# Choice of pressure for a target width of the top valence band in PbS (rock salt)

For PbS (rock salt), the width of the top valence band is to be brought to 3.30 eV, within 0.04 eV, by choice of pressure. Each run is a calculation with PBE in the unnamed plane-wave code. Only the following settings are available for calculation: -2, -1, 0, 0.9, 2.1 and 4.5 GPa.

The search begins at 0 GPa, where the value is 3.16 eV.

Since the value is below the target and one run gives no direction, the next run is at -2 GPa. The result is 2.87 eV.

Fitting a straight line to the last two runs gives roughly 0.97 GPa. The closest setting is 0.9 GPa, where the value is 3.28 eV.

The deviation from the target 3.30 eV is within the tolerance. The search ends here.